Among 11 crystals that contain copper, one with a band gap of 1.3 eV, within 0.1 eV, is sought. Candidates are calculated one at a time with rSCAN in GPAW. The mean nearest-neighbour distance of each candidate, known from earlier calculations, is listed below.

| candidate | mean nearest-neighbour distance (Å) |
|---|---|
| TlCuS2 (P-4m2) | 2.3751 |
| Cu2O (Pn-3m) | 1.8463 |
| CuSn2 (fluorite) | 2.7846 |
| Al2Cu (antifluorite) | 2.4825 |
| YCu (CsCl type) | 2.9971 |
| TaCu3S4 (P-43m) | 2.3249 |
| AlCu (CsCl type) | 2.5652 |
| TaCu3Se4 (P-43m) | 2.4453 |
| TaCu3Te4 (P-43m) | 2.6080 |
| GaCuSe2 (I-42d) | 2.4171 |
| AlGaCu2O4 (P-3m1) | 1.8854 |

Earlier results for crystals that contain copper show that those with a larger mean nearest-neighbour distance mostly have a smaller band gap. The choice of candidate follows this rule.

The calculation for TaCu3S4, taken first, yields 2.1 eV. Too high. Moving to a larger mean nearest-neighbour distance, the next candidate is TaCu3Te4 (2.6080 Å), which gives 1.3 eV. The crystal sought is thus found, its value meeting the target of 1.3 eV within the tolerance.